# Pressure as a handle on the density of GaAlN2 (P-4m2)

We look for the pressure at which GaAlN2 (P-4m2) has a density of 5.07 g/cm³, within 0.02 g/cm³, using r2SCAN in VASP 6.6.1. The set of possible settings is limited to 0, 4, 8, 12 and 16 GPa.

Starting at 0 GPa, we get 4.74 g/cm³. Our value is too low. It is known that pressure raises the density. Following that, we try 4 GPa and obtain 4.84 g/cm³. A straight line through the last two runs reaches the target at about 13.2 GPa. The nearest available setting is 12 GPa, which gives 5.00 g/cm³. A straight line through the two latest results hits the target at about 15.5 GPa. The closest setting is 16 GPa, with a result of 5.08 g/cm³. That is close enough to the target of 5.07 g/cm³, and the search stops.

For reference, here are all the runs in the order they were carried out.

```
pressure (GPa)  density (g/cm³)
0                          4.74
4                          4.84
12                         5.00
16                         5.08
```